# Finding the biaxial strain in the (010) plane that gives TiSi (Cmmm) the wanted maximum zone-centre phonon frequency without LO shift

Here's the question: at which biaxial strain in the (010) plane does the maximum zone-centre phonon frequency without LO shift of TiSi (Cmmm) reach 381.39 cm⁻¹, to within 2.00 cm⁻¹? We answer it with PBEsol calculations in Quantum ESPRESSO 7.5. Here the choice is fixed in advance: a run is possible at -1.6, -0.8, 0, +0.8 and +1.6 % and at no other setting.

The first run, at 0 %, gives 364.62 cm⁻¹. That's too low, and from one run we can't tell which way to move, so the next run is at -0.8 %. It gives 372.90 cm⁻¹.

Put a straight line through the last two results and it crosses the target around -1.62 %. The closest setting on offer is -1.6 %, which gives 380.88 cm⁻¹. Close enough to 381.39 cm⁻¹, and the search ends after three runs.